Finding the biaxial strain in the (0001) plane at which MgSiN2 (P3m1) reaches a target electronic permittivity

Using Quantum ESPRESSO 7.5 with PBE, the search determines the biaxial strain in the (0001) plane at which the electronic permittivity of MgSiN2 (P3m1) equals 4.78, within a tolerance of 0.01. Runs are possible only at the following settings: 0, +0.5, +1 and +1.5 %.

The first run, at 0 %, gives 4.76. With the starting setting at the edge of what is available and its result below the target, the search can only proceed in one direction. It moves to +1 %, where the calculation returns 4.82. A straight line through the last two runs reaches the target at about +0.33 %. The nearest available setting is +0.5 %, which gives 4.78. This result lies within the tolerance around the target of 4.78, so the search stops here after three runs.